Searching crystals of space group R-3 for a target mean nearest-neighbour distance

Among 15 crystals of space group R-3, we seek one with a mean nearest-neighbour distance of 2.64 Å, allowing a deviation of 0.04 Å. Each candidate is calculated separately with PBEsol, using VASP. For every candidate, the mean atomic mass is known in advance and is listed in the following table.

| candidate | mean atomic mass (u) |
|---|---|
| BaTiB2O6 | 30.3 |
| AlCoO3 | 26.8 |
| La2AlFeO6 | 45.7 |
| MgHfSe3 | 87.9 |
| AgNbO3 | 49.8 |
| La2HfPbO6 | 76.0 |
| CaCdC2O6 | 27.3 |
| Ti2AlFeO6 | 27.5 |
| FeCo3S8 | 40.8 |
| AlFeBi2O6 | 59.7 |
| La2TiPbO6 | 62.9 |
| K6InAuS4 | 56.2 |
| La2ZrPbO6 | 67.2 |
| AlRuBi2O6 | 64.2 |
| Ru3WO8 | 51.3 |

For crystals of space group R-3, earlier results show that the mean atomic mass and the mean nearest-neighbour distance mostly rise together, with a higher mean atomic mass usually meaning a larger mean nearest-neighbour distance. This pattern guided which candidates were tried.

1. For La2HfPbO6, the first crystal tried, the result is 2.18 Å.
2. The value falls short, so MgHfSe3 is calculated next, as its mean atomic mass of 87.9 u is higher. This gives 2.64 Å.

With this the search ended, since this crystal meets the target of 2.64 Å, after two runs in total.